For LiNbO3 (R-3c), the pressure is varied until the band gap is within 0.010 eV of 2.660 eV. The runs use PBE in VASP 6.6.1. Results can be obtained for 0, 5, 10 and 20 GPa, and for no setting in between or beyond.

Starting at 0 GPa, the result is 2.494 eV. Starting from an extreme setting gave a value that is too low. That leaves settings on one side only, and the next run, with 10 GPa, gives 2.663 eV. This is within the tolerance, and the search ends here.